I want to find which of 12 crystals that contain tin has a formation energy of -0.38 eV/atom, within 0.04 eV/atom. I calculate the formation energy one candidate at a time with PBE+D3(BJ) in the unnamed plane-wave code. For each candidate the table gives the known mean atomic mass.

| candidate | structure | mean atomic mass (u) |
|---|---|---|
| HfSn2Se3S3 | P3m1 | 83.2 |
| Sn2SeS3 | P2_1/m | 68.8 |
| Zr3SnS8 | P-3m1 | 54.1 |
| HfSnPbC | Pmm2 | 129.1 |
| CuSnO2 | P4mm | 53.6 |
| CaCdCu2Sn4O8 | I4mm | 55.2 |
| TiSnSe3S | Pm | 72.6 |
| ZnCdSn2O4 | P4/nmm | 59.9 |
| PtSn2Se2S4 | C2/m | 79.9 |
| ZnSnO2 | P2_1/m | 54.0 |
| ZrHf2SnO8 | I-42m | 57.9 |
| Pt3SnSe7S | Pm | 107.4 |

I rely on a trend seen in earlier results for crystals that contain tin: those with a higher mean atomic mass mostly have a higher formation energy. My first calculation is for ZnCdSn2O4. The result is -1.11 eV/atom. That is too low, so I take a crystal with a higher mean atomic mass: PtSn2Se2S4, with 79.9 u. It gives -0.49 eV/atom. Going by a straight line through the last two results, the target lies near a mean atomic mass of 83.4 u. The closest remaining candidate is HfSn2Se3S3, at 83.2 u, which gives -0.80 eV/atom. With HfSn2Se3S3 the value went the wrong way, contrary to the rule of thumb. The mean atomic mass alone does not decide it, and I go on. To bring the value up I go to a higher mean atomic mass: Pt3SnSe7S at 107.4 u gives -0.38 eV/atom. The result is close enough to -0.38 eV/atom, which makes this the crystal I was after.